## Searching crystals that contain nitrogen for a given density

This section searches 14 crystals that contain nitrogen for a density of 6.117 g/cm³, with a tolerance of 0.500 g/cm³. We compute the density of one candidate after another with PBE+D3(BJ) in the unnamed plane-wave code. Each candidate comes with a known mean atomic mass, listed here.

| candidate | structure | mean atomic mass (u) |
|---|---|---|
| HfN | rock salt | 96.2 |
| Ta2N | P-3m1 | 125.3 |
| ZrN | rock salt | 52.6 |
| C3N | P2/m | 12.5 |
| ZrN2 | CdI2 type | 39.7 |
| BN | P6_3/mmc | 12.4 |
| BN | Imm2 | 12.4 |
| PN | rock salt | 22.5 |
| H3C2N | P2_1/c | 6.8 |
| H7C2SN | Cc | 7.0 |
| TiN | rock salt | 30.9 |
| B12N11 | Cm | 12.3 |
| BN | zinc blende | 12.4 |
| YN | rock salt | 51.5 |

Earlier results for crystals that contain nitrogen show that those with a higher mean atomic mass mostly have a higher density. This guides the choice of candidates.

We begin with PN, which gives 3.723 g/cm³.

This result is too low, so we turn to a crystal with a higher mean atomic mass: ZrN2, whose mean atomic mass is 39.7 u. It gives 5.126 g/cm³.

A linear estimate from the last two results places the target near a mean atomic mass of 51.8 u. We take YN, the closest of those left at 51.5 u, and obtain 5.915 g/cm³.

YN meets the target with 5.915 g/cm³, after three runs.